## Selecting one of the crystals that contain yttrium by its effective electron mass

The question is which of 9 crystals that contain yttrium has an effective electron mass of 0.36 mₑ, within 0.02 mₑ. I calculate the effective electron mass with PBE in Quantum ESPRESSO, one candidate at a time.

Earlier calculations give the band gap for each candidate, as follows.

```
candidate          band gap (eV)
LaYGa2O6 (P4/mmm)            3.0
Y2GaInN4 (P-42m)             0.5
Y2Sc4AlInN8 (P-1)            0.7
YScIn2O6 (P-3m1)             2.0
Y4GaN5 (R-3m)                0.6
YSc2InN4 (P4/mmm)            0.3
Y2TaNbO8 (C2)                3.7
YAl2BN4 (P3m1)               2.0
Y2ScAlO6 (Cm)                3.8
```

For crystals that contain yttrium, earlier results link a larger band gap to a larger effective electron mass in most cases. That guided which candidate I took.

1. I began with YSc2InN4. Its effective electron mass comes out as 0.24 mₑ.
2. Since the result is below the target, I picked a crystal with a larger band gap: Y4GaN5, at 0.6 eV. It gives 0.27 mₑ.
3. The value lies below the target, which points to a larger band gap. The next candidate is Y2Sc4AlInN8, with 0.7 eV, and it yields 0.35 mₑ.

The result meets the target value 0.36 mₑ, so this is the crystal I was looking for.